## Adjusting the biaxial strain in the (001) plane to obtain a chosen density for TiMoN2 (Imm2)

To find out at which biaxial strain in the (001) plane the density of TiMoN2 (Imm2) equals 7.354 g/cm³ to within 0.010 g/cm³, a series of PBE calculations was run in CP2K. Only the settings -2.4, -1.6, -0.8 and 0 % were available for the runs.

I started with a run at 0 %, which gives 7.174 g/cm³. Physics gives a clear hint here: stretching a crystal usually lowers its density. With the value too low, the next setting to try was -0.8 %, and it produced 7.262 g/cm³.

The last two runs give a straight line that meets the target at roughly -1.64 %, and the run at the closest available setting, -1.6 %, gives 7.352 g/cm³. This is close enough to the target of 7.354 g/cm³, so the search ended after three runs.